Among 14 crystals that contain gallium, the search looks for a band gap of 2.04 eV, within 0.08 eV. Each candidate receives its own calculation with r2SCAN+D3(BJ) in VASP 6.6.1. The calculations use crystal structures relaxed beforehand with another method, PBE.

Each candidate comes with a known mean atomic mass, given below.

| candidate | structure | mean atomic mass (u) |
|---|---|---|
| AlGaAsN | Pm | 46 |
| GaInBiP | P3m1 | 106 |
| GaInAs2 | R3m | 84 |
| Ga3InSb2P2 | Pm | 79 |
| AlGa3In3Sb7 | R3m | 102 |
| Ga5As4P | R3m | 68 |
| AlGa2InSb4 | P-4m2 | 96 |
| GaInO3 | R3c | 47 |
| GaInSn2O6 | R3 | 52 |
| ZnGa2Te4 | I-42m | 102 |
| GaIn3O6 | R3 | 51 |
| Ga3As2N | P3m1 | 62 |
| GaN | wurtzite | 42 |
| GaInAsP | Pmm2 | 73 |

Among crystals that contain gallium, a higher mean atomic mass mostly goes with a smaller band gap, according to earlier results. The search uses this to choose candidates.

A calculation for GaInBiP, the first candidate, gives a band gap of 0.00 eV.

That is too low, so the next candidate has a lower mean atomic mass: GaInO3, with a mean atomic mass of 47 u. It gives 2.06 eV.

With this match, the search concludes after two runs.